Which of 10 crystals with the rock-salt structure that contain silicon has a mean nearest-neighbour distance of 2.42 Å, within 0.02 Å? The mean nearest-neighbour distance is calculated for one candidate at a time, with PET-OMAD-S in UPET 0.3.1. Each candidate's mean atomic mass is available beforehand and is shown in the table.

```
candidate  mean atomic mass (u)
PdSi                      67.25
SiGe                      50.36
TiSi                      37.98
InSi                      71.45
SiSn                      73.40
VSi                       39.51
SiC                       20.05
SiPb                     117.64
PtSi                     111.58
RuSi                      64.58
```

Earlier results for crystals with the rock-salt structure that contain silicon show that those with a higher mean atomic mass mostly have a larger mean nearest-neighbour distance. This guides the choice of the next candidate. The search opens with SiPb. Its mean nearest-neighbour distance is 2.89 Å. This is too high, so a crystal with a lower mean atomic mass is chosen next: RuSi, with a mean atomic mass of 64.58 u. It gives 2.41 Å. The result falls within the tolerance, and the search among the crystals stops here after two runs.